We search for the biaxial strain in the (001) plane that brings the volume per atom of SiGe7 (P-43m) to 23.64 Å³ within 0.02 Å³, using GFN1-xTB in tblite. Runs are available at -1.5, -1, -0.5 and 0 % and at no other setting.

The first run, at -0.5 %, gives 23.90 Å³.

With the value too high, the study turns to the side that the physics favours, because stretching a crystal usually gives it more volume. It runs -1.5 % and obtains 23.65 Å³. This falls inside the tolerance, and no further run is needed.